Goal: among 14 crystals that contain antimony, find one with an elastic constant C13 of 37.43 GPa, within 1.00 GPa. Elastic constant C13 is calculated one candidate at a time with PET-MAD-S 1.6 in UPET 0.3.1.

For each candidate, volume per atom is already known from earlier calculations:

| candidate | volume per atom (Å³) |
|---|---|
| PdPtPbSb (P3m1) | 21.5 |
| Al4In4SbAs3P4 (R3m) | 25.1 |
| Al2BSbP2 (P3m1) | 19.9 |
| Al8SbAs3P4 (R3m) | 22.5 |
| AlGa4Sb5 (I-4m2) | 29.0 |
| Pb2SbCl (P3m1) | 37.0 |
| Al3Ga4InSb8 (R3m) | 29.9 |
| In4BSb2P3 (R3m) | 26.3 |
| NaPdPtSb (P3m1) | 20.6 |
| La2CuPdSb4 (P-4m2) | 25.3 |
| Al2SbP (P-4m2) | 24.7 |
| La2Be3Sb4 (P-6m2) | 29.7 |
| Al3In3Sb4As2 (P3m1) | 30.0 |
| CaPb2SbP (P3m1) | 31.1 |

Earlier results for crystals that contain antimony show that a larger volume per atom mostly comes with a lower elastic constant C13. This guides the choice of candidate. The first crystal calculated is NaPdPtSb, with an elastic constant C13 of 54.41 GPa. The result is above target, so La2CuPdSb4, with a larger volume per atom of 25.3 Å³, is next. It gives 49.59 GPa. This is too high, so a crystal with a larger volume per atom comes next: AlGa4Sb5, whose volume per atom is 29.0 Å³. It gives 36.85 GPa. This crystal is the one the search was looking for.